**Search over biaxial strain in the (001) plane for a chosen density of BaPbO3 (Imma)**

I want the biaxial strain in the (001) plane that brings the density of BaPbO3 (Imma) to 7.82 g/cm³, within 0.01 g/cm³, and I find it through PET-OMat-S calculations in UPET. Runs are possible at 0, +0.8, +1.6 and +2.4 %, and at no settings outside this list.

The run at 0 % comes first and gives 7.90 g/cm³.

So far the result has been too high. Stretching a crystal usually lowers its density, which is why I chose +1.6 % for the next run. The result was 7.74 g/cm³.

The straight line through the last two results crosses the target at about +0.80 %. At the nearest setting, +0.8 %, I get 7.82 g/cm³.

The value is within the tolerance, which completes the search in three runs.